Goal for WN (WC type): find the biaxial strain in the (11-20) plane that gives a mean nearest-neighbour distance of 2.2041 Å, to within 0.0010 Å. Runs are done in SIESTA at the PBE level. Runs can be done only at -1.5, -1, -0.5 and 0 %.

First run at −0.5 %: 2.1956 Å.

So far the value is too low. Known from physics: stretching a crystal usually moves its atoms apart. Next run uses 0 % and gives 2.2045 Å.

This meets the target of 2.2041 Å. Search ends.